# Finding the thickness of a film with (110) faces that gives Si2N2O (Cmc2_1) the electron affinity we want

We now use GPAW 26.7.0 and LDA to find out at what thickness of a film with (110) faces the electron affinity of Si2N2O (Cmc2_1) comes to 3.288 eV, allowing a tolerance of 0.020 eV. You cannot pick any setting you like, though. A run can be carried out at 4.7, 9.3, 14 and 18.7 Å only.

Starting at 18.7 Å, we obtain 3.204 eV.

As the first run was made at an end of the range and fell short, there is just one direction left to explore. Trying 14 Å gives 3.224 eV.

We moved in the right direction, but not by enough. The next run is further on, at 9.3 Å, and gives 3.296 eV.

That falls within the tolerance, and the search is complete.